Control of the band gap of CaF2 (fluorite) by share of F replaced by H

Using VASP with r2SCAN, we search for the share of F replaced by H that brings the band gap of CaF2 (fluorite) to 3.1 eV within 0.7 eV. Calculations are available only at 0, 37.5, 50, 87.5 and 100 %.

At 87.5 %, the result is 1.5 eV.

Too low, but the trend is not yet known. A second run at 100 % yields 0.6 eV.

Linear estimation puts the target at about 65 %. The nearest setting available is 50 %, giving 5.1 eV.

No available setting reaches the target of 3.1 eV within tolerance. The results for the neighbours 50 % and 87.5 % lie on either side, with 87.5 % closest at 1.5 eV. A straight line between them meets the target at about 71 %.